The task is to find, among 11 crystals of space group P-4m2 that contain arsenic, one with a band gap of 1.03 eV ± 0.06 eV. The candidates are calculated one after another with HSE06 in PySCF. Structural relaxation preceded the calculations and was done with PBEsol.

Known mean atomic masses of the candidates:

\begin{tabular}{lr}
\hline
candidate & mean atomic mass (u) \\
\hline
In2SbAs & 106.6 \\
CsIn2Ag2As3 & 100.4 \\
In4SbAsP2 & 89.7 \\
ScAlAs2 & 55.4 \\
B2AsN & 27.6 \\
Ga3InAs4 & 78.0 \\
GaBAs2 & 57.6 \\
Ga2AsN & 57.1 \\
LiIn3As2Se2 & 82.4 \\
In3AuAs2Se2 & 106.2 \\
Al2AsP & 40.0 \\
\hline
\end{tabular}

For crystals of space group P-4m2 that contain arsenic, earlier results suggest that a higher mean atomic mass usually comes with a smaller band gap, so the choice follows that trend.

We start with LiIn3As2Se2, which gives 0.95 eV.

The last value is too low. Choosing a lower mean atomic mass leads to Ga3InAs4, with a mean atomic mass of 78.0 u, which gives 0.77 eV.

The result for Ga3InAs4 departs from the expected trend and takes the value away from the target, so the mean atomic mass cannot be all that matters. The search continues. A candidate with a lower mean atomic mass should bring the value up. The next one is GaBAs2, whose mean atomic mass is 57.6 u, and it gives 1.03 eV.

Since this value is within the tolerance of the target, the crystal is the one sought, found after three runs.